We want the pressure at which the band gap of Cd3Te2Se (P3m1) comes to 0.736 eV, give or take 0.005 eV. Calculations with SCAN in GPAW should tell us. The geometries were taken as relaxed with LDA, a different method from the one used for these results. The settings available for runs are 0, 1.5, 3, 4.5 and 6 GPa, and only those.

At 6 GPa, the first result is 0.767 eV. Too high at the very first setting, which was already at the edge of the range. So the search can only continue on one side, and 4.5 GPa is the next stop. It returns 0.754 eV. The straight line through the two most recent runs hits the target around 2.4 GPa. At 3 GPa, the nearest available setting, we get 0.733 eV. That is inside the tolerance, so the search stops here after three runs.